## Thickness of a film with (100) faces as a means of setting the minimum direct gap of Cs2TiIBrCl4 (I4mm)

The question addressed here is what thickness of a film with (100) faces gives Cs2TiIBrCl4 (I4mm) a minimum direct gap of 1.649 eV, within 0.020 eV. It is answered by a sequence of PBE calculations in VASP. The structural parameters on which these values rest were obtained in an earlier relaxation with LDA. Calculations are available only at the following settings: 3.7, 7.4, 11.1 and 14.8 Å.

A first calculation at 14.8 Å returns 1.348 eV.
At the extreme setting used first, the value was too low. This leaves only the settings on one side to be tried. The run at 7.4 Å gives 1.599 eV.
The direction of the last step was correct, but its size was too small. Continuing in the same direction, the run at 3.7 Å gives 1.660 eV.
The deviation from the target is within the tolerance, and the search stops here.